**Finding a suitable band gap among crystals of space group Cm**

The question was which of 12 crystals of space group Cm would reach a band gap of 3.947 eV, to within 0.060 eV. To answer it, the band gap was calculated for one candidate after another with HSE06@PBE, using GPAW. The crystal structures used here had been relaxed beforehand with rev-vdW-DF2.

The following table lists the candidates with their mean atomic mass, which did not need to be calculated.

\begin{tabular}{lr}
\hline
candidate & mean atomic mass (u) \\
\hline
MoTeSe & 100.8 \\
BiSbTe2S & 123.6 \\
BiSbSe2S & 104.1 \\
ZnSn7O8 & 64.0 \\
AlB5N6 & 13.8 \\
Mo4Te7S & 109.1 \\
ZnSn7Se8 & 95.5 \\
ZnSn7S8 & 72.1 \\
Sn3PbO4 & 78.4 \\
MgGe2SnO4 & 44.0 \\
Al2B3PN4 & 17.3 \\
MgGeO2 & 32.2 \\
\hline
\end{tabular}

Since earlier results for crystals of space group Cm mostly paired a higher mean atomic mass with a smaller band gap, this was used to decide which candidate to try.

For the first candidate, BiSbSe2S, the band gap was 0.700 eV.

The value was too low. The next candidate therefore had a lower mean atomic mass: AlB5N6, with 13.8 u, which gave 3.972 eV.

This crystal was therefore the one sought, found after two runs.